At which share of Si replaced by Ge does the volume per atom of ZrHfSi2O8 (I-4m2) reach 11.39 Å³, within 0.04 Å³? Calculations with SevenNet-0 in SevenNet can answer this. Runs were possible at a fixed set of settings only. These were 0, 25, 50, 75 and 100 %.

The first run is at 0 %. It gives 11.15 Å³.

A value that is too low at an end of the range leaves just one direction to go. So the search moves to 25 %. This run gives 11.38 Å³. The target is reached, and the search ends after two runs.